Calculations with PBEsol in VASP are used to find the pressure at which the volume per atom of NbN (WC type) comes to 10.52 Å³, allowing a deviation of 0.02 Å³. It should be understood that results can be obtained solely at 0, 4, 8 and 12 GPa.

A first calculation at 0 GPa yields 10.64 Å³.

The value obtained so far is too high. Since pressure lowers the volume per atom, the next run is made at 4 GPa, which gives 10.52 Å³. It agrees with the target of 10.52 Å³ within the tolerance, which concludes the search.